**Search over pressure for a target lattice parameter c of Si4Sn3C (Pm)**

At which pressure does the lattice parameter c of Si4Sn3C (Pm) reach 8.13 Å, within 0.01 Å? SevenNet-0 calculations in SevenNet answer this. Calculations are available only at 0, 0.5, 1 and 2 GPa.

At 0 GPa, the starting point, the result is 8.16 Å. So far the value is too high. It is known that pressure usually shortens the lattice parameters. Accordingly 1 GPa is tried next and yields 8.11 Å. A straight line through the last two runs reaches the target at about 0.60 GPa. The nearest available setting, 0.5 GPa, gives 8.13 Å. This is within the tolerance of the target, and the search ends after three runs.